For Fe2SiSn (P-6m2), the pressure was sought at which the maximum atomic spin moment equalled 1.088 μB to within 0.004 μB. The maximum atomic spin moment was calculated with PBEsol using the unnamed code. Only the settings 0, 3, 6 and 9 GPa were accessible to the calculations.

A first calculation was carried out at 0 GPa and gave 1.154 μB.
Because the opening run sat at an extreme of the range and its result exceeded the target, the search continued from the one side left open. Setting 3 GPa was tried next and yielded 1.113 μB.
A straight line through the last two results reached the target at about 4.8 GPa. The nearest available setting was 6 GPa, which gave 1.087 μB.
This met the target of 1.088 μB within the tolerance, and no further runs were made.